## Screening crystals of space group R-3 for a target transverse speed of sound

The question addressed here is which of 12 crystals of space group R-3 has a transverse speed of sound of 4.475 km/s, within 0.090 km/s. The transverse speed of sound is calculated with PET-OMat-S in UPET, one candidate at a time. The table below gives, for each candidate, the mean nearest-neighbour distance from earlier calculations.

| candidate | mean nearest-neighbour distance (Å) |
|---|---|
| W3MoO12 | 1.9191 |
| CdCo2Sb2P6O24 | 1.6145 |
| MgSnO3 | 2.0650 |
| MgTiO3 | 1.9156 |
| V6WN7 | 2.0249 |
| TlMo6Te8 | 2.7546 |
| TiRuBi2O6 | 2.0814 |
| CaMnO3 | 2.0109 |
| Li2TaPO6 | 1.8022 |
| MgSiO3 | 1.8303 |
| MgGeO3 | 1.9204 |
| CaLi3MnAs3 | 2.4580 |

The choice is guided by earlier results for crystals of space group R-3, in which those with a larger mean nearest-neighbour distance mostly have a lower transverse speed of sound. The first candidate is Li2TaPO6, whose transverse speed of sound comes out as 4.638 km/s. With the value too high, MgSiO3 is chosen next for its larger mean nearest-neighbour distance of 1.8303 Å. Its result is 5.674 km/s. The result for MgSiO3 does not follow the rule of thumb, as it moved away from the target. The mean nearest-neighbour distance is therefore not all that matters, and the search is continued. Since the value is too high, a candidate with a larger mean nearest-neighbour distance follows, namely TiRuBi2O6 with 2.0814 Å. The calculation gives 2.547 km/s. A straight line through the last two results puts the target at a mean nearest-neighbour distance of about 1.9266 Å. Of the remaining candidates, MgGeO3 comes nearest (1.9204 Å), and it gives 4.359 km/s. A straight line through the last two results puts the target at a mean nearest-neighbour distance of about 1.9101 Å. MgTiO3 comes nearest among those left, at 1.9156 Å. It gives 4.693 km/s. This is too high, so a crystal with a larger mean nearest-neighbour distance is taken next: W3MoO12, whose mean nearest-neighbour distance is 1.9191 Å. It gives 4.485 km/s. The result matches the target of 4.475 km/s, so this is the crystal that was looked for.